Tuning the isotopically pure lattice thermal conductivity at 300 K of BAs (zinc blende) by biaxial strain in the (110) plane

The question addressed here is what biaxial strain in the (110) plane gives BAs (zinc blende) an isotopically pure lattice thermal conductivity at 300 K of 1417.1 W/(m K), allowing a deviation of 3.0 W/(m K). It is answered by calculations with PBEsol in GPAW. Only the following settings can be computed: -1, 0, +1 and +2 %.

The search begins at 0 %, where the result is 1412.5 W/(m K).

The result lies too low, and one run alone does not indicate the direction of change. A second calculation at +2 % yields 1278.1 W/(m K).

Since the last change was in the wrong direction, -1 % is tried instead and yields 1419.2 W/(m K).

This agrees with the target of 1417.1 W/(m K) within the tolerance, and the search ends after three runs.